This section searches 10 point defects in crystals that contain selenium for a change in volume per atom of -0.83 %, within 0.07 %. Calculations are done individually with GPAW 26.7.0, using PBE+D3(BJ). Values of distance to the site's neighbours for each candidate, from earlier calculations, are listed below.

| candidate | crystal structure | defect | mean distance to neighbours (Å) |
|---|---|---|---|
| In4TeSe2S | P3m1 | 25% P | 2.498 |
| Mo2TeSe2S | P3m1 | 25% As | 2.560 |
| TiSn3Se4S4 | P3m1 | Sb-doped, cell of 36 atoms | 2.717 |
| NbWSe2S2 | P3m1 | Cr-doped, cell of 24 atoms | 2.418 |
| ScNbSe2S2 | P3m1 | I-doped, cell of 24 atoms | 2.858 |
| TaSe2 | P6_3/mmc | P-doped, cell of 24 atoms | 2.448 |
| Al2Ga6TeSe7 | P3m1 | 16.7% Si | 2.449 |
| Ga2TeSe | P6_3mc | Ge-doped, cell of 32 atoms | 2.629 |
| WMoSe4 | P-6m2 | P-doped, cell of 24 atoms | 2.413 |
| Pt4Te4Se3S | P3m1 | 25% As | 2.541 |

The selection uses a trend from earlier results for point defects in crystals that contain selenium: where the distance to the site's neighbours is larger, the change in volume per atom is mostly larger.

1. First run: P-doped WMoSe4, with a change in volume per atom of -1.41 %.
2. Since the value is below the target, Al2Ga6TeSe7 with 16.7% Si is chosen next for its larger distance to the site's neighbours of 2.449 Å. It yields -0.28 %.
3. A straight line through the last two results puts the target at a distance to the site's neighbours of about 2.431 Å. Of the remaining candidates, Cr-doped NbWSe2S2 comes nearest (2.418 Å), and it gives -1.62 %.
4. The linear estimate is a distance to the site's neighbours of about 2.436 Å. Among the candidates not yet calculated, P-doped TaSe2 is closest with 2.448 Å. It gives -0.81 %.

This meets the target of -0.83 %, so the search ends with this crystal after four runs.